## Matching a target density within a set of crystals of three elements

We search 10 crystals of three elements for one with a density of 4.6 g/cm³ to within 0.2 g/cm³, running MS2 calculations in VASP 6.6.1 one candidate at a time. Below, each candidate is listed with its mean atomic mass, which we already know.

\begin{tabular}{lrr}
\hline
candidate & structure & mean atomic mass (u) \\
\hline
Li2MgHg & Heusler & 59.69 \\
TiSnO3 & Amm2 & 42.91 \\
AlW2C & P6\_3/mmc & 101.67 \\
TiNbN2 & P-6m2 & 42.20 \\
In4As3P & P-43m & 89.38 \\
YGaRh3 & cubic perovskite & 93.47 \\
CdPbSe2 & P4/mmm & 119.39 \\
GaAlP2 & R3m & 39.66 \\
HfSiO4 & I4\_1/amd & 45.10 \\
MoSnSe4 & I-4 & 88.42 \\
\hline
\end{tabular}

Earlier results for crystals of three elements show that those with a higher mean atomic mass mostly have a higher density. We use this to guide the choice.

The search begins with CdPbSe2, which gives 7.7 g/cm³. We need to come down, so we try a lower mean atomic mass: MoSnSe4 at 88.42 u, which gives 4.7 g/cm³. This crystal is the one we were looking for, and the search stops here.